# Biaxial strain in the (0001) plane needed to reach a target strain normal to the plane in Ta5Al2C3 (R-3m)

At which biaxial strain in the (0001) plane does the strain normal to the plane of Ta5Al2C3 (R-3m) reach −1.568 %, within 0.100 %? This is answered here by calculations with PBE in VASP. For this question, results exist at -2, -1, +1 and +2 % only.

Run one is made at +1 %. It gives −0.763 %.
The value so far is too high. Since a crystal that is stretched in a plane usually gets thinner across it, the next setting to try is +2 %, which gives −1.574 %.
This meets the target within the tolerance, and the search stops after two runs.
An interpolation between the runs puts the exact value of −1.568 % at about +1.99 %.